## Determination of the pressure at which Cr2FeS4 (spinel) attains a target lattice parameter a

The pressure at which the lattice parameter a of Cr2FeS4 (spinel) reaches 9.7238 Å, within 0.0200 Å, was sought by calculations at the PBE level with Quantum ESPRESSO 7.5. Calculations can be performed only at the following settings: 0, 2.5, 5 and 10 GPa.

A first calculation was made at 2.5 GPa, yielding 9.8080 Å. So far the result is too high. It is known that pressure usually shortens the lattice parameters. Accordingly, 10 GPa is chosen as the next setting, and 9.5713 Å is obtained. A linear estimate from the two most recent runs gives about 5.2 GPa. Since 5 GPa is the nearest available setting, it was used. The result was 9.7239 Å. This lies within the tolerance, and the search is ended.